Using PET-OMat-S+D3(BJ) in UPET 0.3.1, we compute the Debye temperature of 10 crystals that contain indium one by one until a candidate reaches 227 K within 8 K. The following table collects the mean nearest-neighbour distance of each candidate as obtained in earlier calculations.

| candidate | mean nearest-neighbour distance (Å) |
|---|---|
| InF3 (R-3c) | 2.1021 |
| Al2InAs2N (I-4m2) | 2.2518 |
| K2AlInTe4 (I-42m) | 2.9093 |
| ZnAlInSe4 (I-4) | 2.4503 |
| GaIn2N3 (I-4m2) | 2.0734 |
| InBN2 (P-4m2) | 1.7814 |
| Al3Ga2InSb6 (C2) | 2.6704 |
| AlGa4In2Sb7 (Imm2) | 2.6980 |
| Ga5InAs6 (P3m1) | 2.4791 |
| AlInAsP (P3m1) | 2.4719 |

The choice of candidates follows a trend seen in earlier results for crystals that contain indium. In these, a larger mean nearest-neighbour distance usually comes with a lower Debye temperature. Al3Ga2InSb6 comes first, with a calculated Debye temperature of 247 K. This is too high, so we turn to a crystal with a larger mean nearest-neighbour distance: AlGa4In2Sb7, with a mean nearest-neighbour distance of 2.6980 Å, gives 230 K. This crystal is therefore the one we look for, and the search ends.